We sought the share of Cd replaced by Mg at which the density of CdS (rock salt) reaches 2.6 g/cm³ within 0.2 g/cm³, using PBE calculations in VASP. Calculations are available only at the following settings: 0, 25, 50, 75 and 100 %.

The first run, at 75 %, gives 3.5 g/cm³. The result is too high. Because one run does not reveal the trend, a further calculation at 25 % was carried out, giving 5.0 g/cm³. The last step went in the wrong direction, so the next run was made on the other side, at 100 %. It gives 2.6 g/cm³. With the target of 2.6 g/cm³ reproduced within the tolerance, the search is complete.